I want to find the biaxial strain in the (100) plane at which ScGaN2 (P4/mmm) has a density of 5.383 g/cm³, within 0.006 g/cm³. For this, I run PBE calculations in VASP 6.6.1. The protocol allows runs at -0.5, 0, +0.5 and +1 % and at no other settings.

The first run, at 0 %, gives 5.467 g/cm³.

So far the value is too high. It is known that stretching a crystal usually lowers its density. I therefore choose +1 % as the next setting and obtain 5.384 g/cm³.

The result lies within the tolerance. I end the search after two runs.